# InB7N8 (Cmm2): the pressure required for a given volume per atom

What pressure brings the volume per atom of InB7N8 (Cmm2) to 9.014 Å³, within 0.060 Å³? This was settled by calculations with rev-vdW-DF2, using VASP. Calculations are restricted to the settings 0, 2, 4 and 8 GPa, and no others can be run.

At 0 GPa, the first run gave 9.770 Å³. Because the result so far was too high and pressure lowers the volume per atom, 2 GPa was chosen next. It gave 9.319 Å³.

By a linear estimate through the last two runs, about 3.4 GPa would be needed. At 4 GPa, the nearest setting available, 9.011 Å³ was obtained. The tolerance is met by this value, so the search was concluded.